We want to find the strain along [010] under uniaxial stress at which the band gap of ZrTiO4 (Cm) reaches 3.19 eV, within 0.01 eV. To answer this, we run PBEsol calculations in Quantum ESPRESSO 7.5. The settings open to us are limited to -1.6, -0.8, 0, +0.8 and +1.6 %, so only these can be considered.

We start with +1.6 % and obtain 3.10 eV.
Since the first run sat at an extreme setting and gave too low a value, only one direction is left to search. The next run used +0.8 %. It gave 3.12 eV.
A straight line through the last two runs reaches the target at about -2.00 %. The nearest setting available is -1.6 %, which gives 3.19 eV.
This value is close enough to the target, so the search is finished.